We seek, among 10 crystals of three elements, a crystal whose minimum direct gap equals 2.27 eV to within 0.07 eV. Each candidate is computed in turn with PBEsol in CP2K. Before the present calculations, each structure was relaxed with r2SCAN.

Each candidate's mean atomic mass, available beforehand, is tabulated below.

```
candidate,structure,mean atomic mass (u)
WSnO5,Cm,54.65
Rb2PdBr6,Fm-3m,84.09
Rb2PdF6,Fm-3m,43.48
ZnAg2O4,I4_1/a,49.30
GeSn3O8,Pmmm,46.40
Rb2PdCl6,Fm-3m,54.45
Al3AsP2,P-4m2,36.30
LiAsF6,R-3,24.48
HfSnO4,I4_1md,60.20
MnSiO3,R-3,26.20
```

Earlier results for crystals of three elements indicate that those with a higher mean atomic mass mostly have a smaller minimum direct gap, which is used to guide the search.

We begin with Rb2PdCl6, obtaining 1.12 eV. A lower mean atomic mass is needed, and Rb2PdF6 (43.48 u) is calculated next, returning 2.24 eV. At 2.24 eV, the value for Rb2PdF6 satisfies the target.